We look for the strain along [0001] under uniaxial stress that brings the mean nearest-neighbour distance of Ga3AlN4 (P3m1) to 1.919 Å within 0.001 Å, using PET-OMAD-S in UPET 0.3.1. Only -1.6, -0.8, 0, +0.8 and +1.6 % are available as settings for the runs.

The first run, at 0 %, gives 1.925 Å.

We know that stretching a crystal usually moves its atoms apart. With the current value too high, this points to -1.6 %, which yields 1.919 Å.

This matches the target 1.919 Å within the tolerance, so no further run is needed. The search uses two runs.